Here the goal is a formation energy of -1.1935 eV/atom for Cs2AgAuCl6 (I4/mmm), within 0.0060 eV/atom, and the setting to vary is share of Cl replaced by Br. All runs use r2SCAN in GPAW. Runs were only possible at 0, 33.3, 50, 83.3 and 100 %, so the answer is limited to those points.

At 0 %, the first calculation comes out at -1.3170 eV/atom. With the first run at the end of the range already too low, the search could only move one way. Running 33.3 % gave -1.2763 eV/atom. Right direction, not far enough. Going further to 50 % gives -1.2532 eV/atom. The last two results, joined by a straight line, hit the target at roughly 93 %. So next is 100 %, giving -1.1973 eV/atom. That is within tolerance of the target, so the search stops here.